### Matching a target formation energy within a set of crystals that contain selenium

Which of 10 crystals that contain selenium has a formation energy of -0.70 eV/atom (tolerance 0.02 eV/atom)? Candidates are evaluated sequentially with PET-OMAD-S in UPET 0.3.1.

Prior values of mean atomic mass for every candidate are given in the table below.

| candidate | mean atomic mass (u) |
|---|---|
| CdSnSeS (R3m) | 85.5 |
| AlGaAu2Se4 (I-4) | 100.8 |
| Zn3BeSe4 (P-43m) | 65.1 |
| ZnCd2SeS2 (Imm2) | 72.2 |
| InAgTeSe (P1) | 107.3 |
| ZnCd2HgSe2S2 (R3m) | 89.1 |
| ZnCd3TeSe3 (P3m1) | 95.9 |
| TiSe (Pnma) | 63.4 |
| SrHfSb2Se2 (P4mm) | 111.3 |
| Zn3HgSe2S2 (P3m1) | 77.3 |

Candidates are ordered using a trend found earlier for crystals that contain selenium, in which a higher mean atomic mass mostly goes with a higher formation energy.

1. Initial candidate: AlGaAu2Se4, with -0.35 eV/atom.
2. Since the result is too high, the next candidate has a lower mean atomic mass. Zn3HgSe2S2, with 77.3 u, gives -0.57 eV/atom.
3. A linear estimate in mean atomic mass gives about 63.4 u. The best match left is TiSe (63.4 u), with -1.22 eV/atom.
4. From a linear fit to the last two results, the target corresponds to a mean atomic mass near 74.5 u. ZnCd2SeS2, at 72.2 u, is calculated next: -0.65 eV/atom.
5. This is above the target, so the next candidate has a lower mean atomic mass: Zn3BeSe4, with a mean atomic mass of 65.1 u. It gives -0.69 eV/atom.

This crystal meets the criterion. The search ends after five runs.